# A crystal with a set estimated Vickers hardness among crystals of space group P3m1 that contain arsenic

Search among 10 crystals of space group P3m1 that contain arsenic for an estimated Vickers hardness of 5.65 GPa within 0.10 GPa, calculating one candidate at a time with PBEsol in VASP 6.6.1. The table gives the bulk modulus of each candidate, taken from earlier calculations.

| candidate | bulk modulus (GPa) |
|---|---|
| B3SbAsP | 132.74 |
| In3AsP2 | 62.80 |
| Ga4SbAs3 | 63.33 |
| Al3AsP2 | 81.71 |
| AlIn3SbAs3 | 54.00 |
| Al4AsP3 | 82.96 |
| Ga3As2P | 73.95 |
| AlIn3As4 | 57.19 |
| Al6Sb2AsP3 | 69.82 |
| Ga3AsP2 | 79.61 |

Among crystals of space group P3m1 that contain arsenic, a higher bulk modulus has mostly gone with a higher estimated Vickers hardness in earlier results. The choice follows this.

Beginning with Ga3AsP2, the result is 7.52 GPa.

To bring the result down, Al6Sb2AsP3 was tried, having a lower bulk modulus of 69.82 GPa. It gives 5.62 GPa.

That meets the target. The search ends with this crystal after two runs.